This section determines, by PET-OMAD-S calculations in UPET, the biaxial strain in the (001) plane for which the maximum zone-centre phonon frequency without LO shift of Ba2YNbO6 (Fm-3m) is 788.7 cm⁻¹, within 1.0 cm⁻¹. No settings other than 0, +0.8, +1.6 and +2.4 % are accessible to calculation.

The first run, at +2.4 %, gives 764.3 cm⁻¹. The value from the first run was too low, and that run already used an extreme setting. So the search can only go one way. +1.6 % comes next and gives 769.2 cm⁻¹.

The next run continues in the same direction, to +0.8 %, as the last step did not go far enough. It gives 777.0 cm⁻¹. Drawing a straight line through the two latest results gives about -0.40 % for the target. The run is made at 0 %, the nearest available setting, and yields 788.2 cm⁻¹. This result lies within the tolerance, and the search ended.